Search over share of In replaced by Al for a target lattice parameter a in GaIn5Te3Se3 (single layer)

Using UPET with PET-OMat-S, we locate the share of In replaced by Al at which GaIn5Te3Se3 (single layer) reaches a lattice parameter a of 7.0019 Å to within 0.0200 Å. The available settings are limited to 0, 20, 60, 80 and 100 %.

At 80 %, the first calculation yields 6.9231 Å. Since one run alone does not reveal the direction and the value is too low, we try 100 % next and obtain 6.8600 Å. A linear estimate from the last two runs places the target near 55 %. We run the closest available setting, 60 %, and obtain 7.0148 Å. The result meets the target of 7.0019 Å within the tolerance, so the search stops after three runs.